Search among 14 crystals of three elements for one with a minimum direct gap of 5.70 eV, with a tolerance of 0.10 eV. The minimum direct gap of each candidate is calculated in turn, with HSE06 in VASP.

Earlier calculations already give the volume per atom of every candidate, listed below.

| candidate | structure | volume per atom (Å³) |
|---|---|---|
| Ge2Bi2Te5 | Cm | 32.99 |
| SiGe5N8 | Pm | 11.92 |
| MgHgS2 | I-42d | 24.24 |
| Cd2SeS | I-42d | 27.21 |
| TaTlF8 | Amm2 | 13.97 |
| Li2MoO4 | spinel | 10.71 |
| InAgO2 | P6_3/mmc | 14.86 |
| VAgO3 | R-3 | 12.10 |
| TiGeO4 | I-4m2 | 10.92 |
| AgInTe2 | I-42d | 34.19 |
| BaSnO3 | cubic perovskite | 14.04 |
| AgGaS2 | I-42d | 21.71 |
| CsNa2As | Heusler | 28.79 |
| NaBeP | P6_3/mmc | 17.05 |

For crystals of three elements, past results show a larger volume per atom usually together with a smaller minimum direct gap. Candidates are picked accordingly. A first calculation on InAgO2 returns 2.54 eV. Below target, so the next pick is Li2MoO4, whose volume per atom, 10.71 Å³, is smaller. Result: 5.65 eV. Close enough to 5.70 eV. This crystal is the one, found after two runs.